# The share of O replaced by N at which In2Ge2O7 (C2/m) reaches a given maximum gap near the Fermi level

We seek the share of O replaced by N at which In2Ge2O7 (C2/m) has a maximum gap near the Fermi level of 0.85 eV, to within 0.05 eV, and determine it with PBE calculations in VASP. For this question the available settings are 0, 4.76, 7.14 and 14.29 %, and the answer must be drawn from among them.

A first calculation at 14.29 % yields 0.61 eV. Because the opening run used a setting at the end of the range and fell short, every remaining candidate lies on a single side of it. We take 4.76 % next and obtain 1.01 eV. By a linear estimate from the two latest runs the target lies at about 8.6 %, so the next run is made at 7.14 %, the nearest setting available. It gives 0.88 eV. The result meets the target of 0.85 eV within the tolerance, which ends the search after three runs.